### A crystal with the wanted electron affinity among films that contain indium

Which of 9 films that contain indium reaches an electron affinity of 4.57 eV, within 0.04 eV? We compute candidates one by one using PBEsol+D3(BJ) in SIESTA. The structures come from an earlier relaxation with r2SCAN, a different method from the one used here. Below, the table gives each candidate with its band gap from earlier calculations.

| candidate | crystal structure | film | band gap (eV) |
|---|---|---|---|
| Ga2InSb3(100) | I-4m2 | 4.4 Å | 0.834 |
| AlIn2Sb3(100) | I-4m2 | 6.8 Å | 0.160 |
| Al2GaInSb2P2(010) | Cm | 8.3 Å | 0.968 |
| In5Sb2P3(100) | Imm2 | 4.3 Å | 1.605 |
| AlIn2P2N(11-20) | P3m1 | 3.8 Å | 1.916 |
| InCdSbS(11-20) | R3m | 11.0 Å | 0.951 |
| GaInS3(11-20) | R3c | 12.7 Å | 1.415 |
| In5Sb2AsP2(11-20) | R3m | 8.7 Å | 0.970 |
| Al2InSb3(100) | Imm2 | 6.7 Å | 0.187 |

Among films that contain indium, a larger band gap mostly goes with a smaller electron affinity, according to earlier results. The search uses this to pick candidates.

First candidate: In5Sb2P3(100). Its electron affinity comes out at 3.49 eV.

That is too low, so we move to a crystal with a smaller band gap: Al2InSb3(100), at 0.187 eV. It gives 4.57 eV.

This crystal fits 4.57 eV, so the search closes after two runs.